# Setting strain along [110] under uniaxial stress so that TiFeCoPt (P4mm) has the wanted mean nearest-neighbour distance

This search concerns TiFeCoPt (P4mm): which strain along [110] under uniaxial stress gives a mean nearest-neighbour distance of 2.5140 Å, within 0.0005 Å? Each run is a PBE calculation in VASP. The settings available for the runs are 0, +1, +2 and +3 %, and no others.

The first run, at 0 %, gives 2.5233 Å.

The value from the first run, made at the extreme setting, is too high. With only one direction left, we take +1 % next. The result is 2.5199 Å.

Following a straight line through the two latest results, the target should lie near +2.7 %. The run at +3 %, the nearest setting, gives 2.5139 Å.

The result matches the target within the tolerance, so we stop here.

For reference, here are all the runs from this search, in the order they were carried out:

\begin{tabular}{lr}
\hline
strain (\%) & mean nearest-neighbour distance (Å) \\
\hline
0 & 2.5233 \\
1 & 2.5199 \\
3 & 2.5139 \\
\hline
\end{tabular}